For KLaZrSnO6 (I-4), the biaxial strain in the (110) plane is varied until the band gap lies within 0.020 eV of 4.174 eV. The band gap at each setting is calculated with r2SCAN in VASP 6.6.1. Runs are available only at -2, -1, 0, +1 and +2 %.

A first calculation at 0 % yields 4.467 eV. Too high, but one run gives no direction. A second run at −1 % yields 4.569 eV. A straight line through the last two runs reaches the target at about +2.9 %. The nearest available setting, +2 %, gives 4.178 eV. This meets the target of 4.174 eV within the allowed deviation. No further runs are needed.